## ZrHf2Si4SnO16 (Immm): setting density by biaxial strain in the (001) plane

This search looks for the biaxial strain in the (001) plane at which the density of ZrHf2Si4SnO16 (Immm) comes to 6.411 g/cm³, to within 0.010 g/cm³. PBE calculations, run in the unnamed code. The available settings are -3.6, -2.4, -1.2 and 0 %, and no others can be run.

At −1.2 % the result is 6.320 g/cm³.
Current result: too low. Because stretching a crystal usually lowers its density, −2.4 % is the setting to try next. The run gives 6.417 g/cm³.
Close enough to the target of 6.411 g/cm³. Search finished.
For exactly 6.411 g/cm³, interpolation gives about −2.33 %.